In this exercise, the density of 15 crystals that contain titanium is calculated one at a time with revPBE in GPAW until one comes within 0.2 g/cm³ of 6.6 g/cm³.

The mean atomic mass of each candidate is already known and is listed below:

| candidate | structure | mean atomic mass (u) |
|---|---|---|
| TiNbC2 | P4/mmm | 41.2 |
| TiTaRu2 | Heusler | 107.7 |
| BaSrTi2O6 | Fm-3m | 41.7 |
| TiSe | NiAs type | 63.4 |
| TiTaC2 | P4/mmm | 63.2 |
| TiH2 | fluorite | 16.6 |
| Ti2CN | P4/mmm | 30.4 |
| Ti4CN3 | Pm-3m | 30.7 |
| Ti2GeO6 | C222 | 29.4 |
| TiFe | CsCl type | 51.9 |
| TiSi | Cmmm | 38.0 |
| TiSnO4 | Cmmm | 38.4 |
| TiTaCN | P3m1 | 63.7 |
| NaTiAs | P4/nmm | 48.6 |
| BaTiO3 | cubic perovskite | 46.6 |

To pick the next candidate, we use a trend seen in earlier results for crystals that contain titanium: a higher mean atomic mass mostly comes with a higher density.

The first candidate is Ti2CN, with a density of 5.0 g/cm³. The result is too low, so the search moves to a higher mean atomic mass. For BaTiO3, with 46.6 u, the value is 5.8 g/cm³. A straight line through the last two results puts the target at a mean atomic mass of about 62.8 u. Among the candidates left, TiTaC2 comes nearest (63.2 u), and it gives 9.7 g/cm³. Next, a linear estimate from the last two results gives a mean atomic mass of about 50.0 u, so NaTiAs (48.6 u) is calculated. It gives 3.7 g/cm³. From a linear estimate based on the last two results, the target lies near a mean atomic mass of 55.7 u. We take TiFe (51.9 u) and get 6.6 g/cm³. That is within the tolerance, so this crystal is the answer, found after five runs.